At which biaxial strain in the (100) plane does the band gap of Mg2ZnCl6 (C2/m) come to 4.602 eV, within 0.004 eV? This was determined from PBE+D3(BJ) calculations performed in GPAW 26.7.0. Runs are available at -1, 0, +1 and +2 % and at no other settings.

The first run was performed at +1 % and gave 4.631 eV.

The result lies above the target. To establish the trend, a second point was calculated at 0 %, giving 4.659 eV.

The last two results, joined by a straight line, point to about +2.0 %. A calculation at the nearest available setting, +2 %, gave 4.601 eV.

The result is within the tolerance, and no further runs were needed. In total the search took three runs.